The volume per atom of GaInCu2O4 (P-3m1) depends on the biaxial strain in the (10-10) plane. Which biaxial strain in the (10-10) plane gives 12.970 Å³, within 0.020 Å³? PBE calculations in the unnamed plane-wave code are used to find out. Runs are available only at 0, +0.8, +1.6 and +2.4 %.

The search starts at +2.4 %. The result is 13.117 Å³. So far the value is too high. The search moves to +0.8 % because stretching a crystal usually gives it more volume. Result: 12.901 Å³. A straight line through the two latest runs meets the target at about +1.31 %. At +1.6 %, the nearest setting, the run gives 13.007 Å³. No setting meets the target. The target of 12.970 Å³ lies between the results for +0.8 % and +1.6 %, but neither is within the tolerance. The closest is +1.6 %, with 13.007 Å³. A straight line between the two results reaches 12.970 Å³ at about +1.32 %.